Using PBEsol in VASP, we looked for the strain along [001] under uniaxial stress at which the uniaxial stress of CuAu3Sn4 (P2/m) comes to 0.5 GPa, allowing a deviation of 0.1 GPa. The available runs are restricted to -3, -1.5, +1.5 and +3 %, and intermediate settings were not computed.

At −1.5 %, the starting point, the result is −0.7 GPa.

It is known that more stretching needs more tensile stress. As the value so far is too low, the search turned to +3 %, where the result was 1.2 GPa.

A linear estimate from the last two runs points to about +1.3 %. We used +1.5 %, as near to this as possible, and found 0.5 GPa.

This lies within the tolerance around the target of 0.5 GPa, so the search ends after three runs.